There are 12 candidates, all of them crystals of space group P-4m2. We want one with a longitudinal speed of sound of 4.24 km/s, accurate to 0.10 km/s. The calculations use PET-MAD-S 1.6, run in UPET.

The table lists the volume per atom of each candidate. These values come from earlier calculations.

```
candidate    volume per atom (Å³)
Mg4Te3S                      30.6
AlGaBi2                      32.3
In4Sb3P                      32.4
Sr2CdSe2F2                   22.4
InBN2                         9.9
Al2In4Sb4PN                  27.6
MoSiC2                       11.7
TaW7                         16.4
ZrTiPd2Sn2                   20.5
GaInBiAs                     30.1
GeSn2C                       21.8
CdPbAs2                      29.9
```

Among crystals of space group P-4m2, a larger volume per atom mostly goes with a lower longitudinal speed of sound. This is known from earlier results. It helps us choose the next candidate.

A first calculation for ZrTiPd2Sn2 yields a longitudinal speed of sound of 4.92 km/s.

We are above the target. We therefore move to a larger volume per atom. The candidate Sr2CdSe2F2 has 22.4 Å³ and gives 4.23 km/s.

The tolerance is met. We have found the crystal after two runs.